# Finding the share of Nb replaced by Mo at which NbGa3 (I4/mmm) reaches a set distance to the site's neighbours

I want the share of Nb replaced by Mo that brings the distance to the site's neighbours of NbGa3 (I4/mmm) to 2.8229 Å, within 0.0006 Å, and I find it through MACE-MPA-0 calculations in MACE 0.3.16. Runs are possible at 0, 6.25, 11.11 and 20 %, and at no settings outside this list.

The run at 11.11 % comes first and gives 2.8213 Å. That is too low, and one run does not tell me which way to go, so I make a second run at 0 %. It gives 2.8279 Å. A linear estimate from the last two runs puts the target near 8.4 %, so I run at 6.25 %, the closest setting available. It gives 2.8227 Å. This result is close enough to the target of 2.8229 Å, and I end the search after three runs.